This section searches for the biaxial strain in the (100) plane that gives NiB (Cmcm) a Fermi velocity of 4.729 ×10⁵ m/s, within 0.010 ×10⁵ m/s, using r2SCAN in the unnamed code. Calculations are available only at the following settings: -3.6, -2.4, -1.2 and 0 %.

The first run, at -2.4 %, gives 4.625 ×10⁵ m/s. That falls short of the target. To learn which way to move, we run a second calculation at 0 % and obtain 4.806 ×10⁵ m/s.

A linear estimate based on the last two runs points to about -1.0 %. At -1.2 %, the closest setting available, we obtain 4.726 ×10⁵ m/s. This meets the target within the tolerance, and the search is complete after three runs.